**Search for the pressure that sets the lattice parameter c of Al4GaP5 (Imm2)**

Using PBE in CP2K 2026.2, runs at several settings of the pressure are made until the lattice parameter c of Al4GaP5 (Imm2) lies within 0.0020 Å of 5.4852 Å. Calculations are available only at 0, 0.5, 1 and 1.5 GPa.

The search begins at 0 GPa, with a result of 5.5066 Å. The value so far is too high. Since pressure usually shortens the lattice parameters, the next setting is 0.5 GPa, which gives 5.4956 Å. Drawing a straight line through the last two results gives about 0.97 GPa for the target. We use 1 GPa, the nearest available setting, and obtain 5.4847 Å. The target value 5.4852 Å is reached within the tolerance, which ends the search.